The aim was to find the biaxial strain in the (001) plane at which the minimum direct gap of RbLiTa2O6 (Amm2) came to 4.67 eV, within 0.02 eV. The runs used HSE06@PBE in GPAW. All crystal structures had been relaxed beforehand using PBE. Only a fixed set of settings was available for the simulations: -3, -2, -1 and 0 %.

At -3 %, the starting point, the result was 5.08 eV. The first run had used the setting at one end of the range, and its value came out too high. That left only settings on one side, so the next run used -2 %, which gave 4.92 eV. A linear estimate from the last two runs put the target near -0.4 %, so the run was made at 0 %, the closest setting available. It gave 4.67 eV. The value was within the tolerance of the target, which ended the search after three runs.